Goal of this workflow: an ionisation energy of 5.243 eV (within 0.008 eV) for AlAs (wurtzite), reached by adjusting the thickness of a film with (10-10) faces. Each run is a PBE+D3(BJ) calculation in SIESTA 5.4.2. The geometries going into these calculations come from a prior relaxation with LDA. The settings available for a run are 3.4, 6.9, 10.3 and 13.8 Å, and nothing in between.

Running at 3.4 Å first, we obtain 5.530 eV. With the first run at the end of the range already too high, every remaining candidate lies on one side. The workflow picks 6.9 Å and obtains 5.303 eV. That moved in the right direction, though not far enough. The next run is at 10.3 Å, further on, and gives 5.248 eV. That is close enough to 5.243 eV, and the search ends after three runs.